Ti4IrW3Si8 (Pm): adjusting pressure to reach a chosen volume per atom

At which pressure does the volume per atom of Ti4IrW3Si8 (Pm) come to 14.024 Å³, within 0.040 Å³? We answer this with PET-OMAD-S runs in UPET. We can run the calculations only at 0, 4, 8 and 12 GPa.

First run at 4 GPa: 13.755 Å³. The value so far is too low. Since pressure lowers the volume per atom, the next run moves to 0 GPa, which gives 14.041 Å³. That lies close enough to 14.024 Å³, and the search ends after two runs. We interpolate between runs and find that exactly 14.024 Å³ corresponds to about 0.24 GPa.